Which shear strain between [001] and [010] gives NiCu (C2/m) a mean nearest-neighbour distance of 2.4782 Å, within 0.0006 Å? To find out, we ran PBE calculations in VASP at several settings. The calculations are restricted to the following settings: 0, +1.2, +2.4 and +3.6 %.

Starting at +2.4 %, we obtain 2.4753 Å. Because the value lies below the target and the direction is not yet known, we add a run at 0 %. It yields 2.4800 Å. From a straight line through the latest two values, the target falls at roughly +0.9 %. Running the nearest setting, +1.2 %, gives 2.4786 Å. This is within the tolerance of the target, so the search ends here.